We search for the biaxial strain in the (0001) plane that brings the density of Bi2Te2S (R-3m) to 7.63 g/cm³ within 0.01 g/cm³, using CHGNet 0.3.0+D3(BJ) in the chgnet package. The setup permits calculations at -0.8, 0, +0.8 and +1.6 % and at no other settings.

A first calculation at 0 % returns 7.69 g/cm³.

The current result is too high, and stretching a crystal usually lowers its density. The search therefore tries +1.6 % next and obtains 7.63 g/cm³.

That meets the target of 7.63 g/cm³ within the tolerance, and the search stops.